### Finding the biaxial strain in the (010) plane at which PbZrO3 (Amm2) reaches a target strain normal to the plane

To answer at which biaxial strain in the (010) plane the strain normal to the plane of PbZrO3 (Amm2) reaches -0.82 % within 0.08 %, runs with PBEsol in Quantum ESPRESSO 7.5 are carried out. Within this work, runs are possible at -1, -0.5, +0.5 and +1 % and at no other settings.

First, +0.5 % is tried, giving -0.39 %. It is known that a crystal that is stretched in a plane usually gets thinner across it. With the present value too high, the next run therefore uses +1 %, which yields -0.78 %. Since this result is close enough to the target of -0.82 %, the search ends.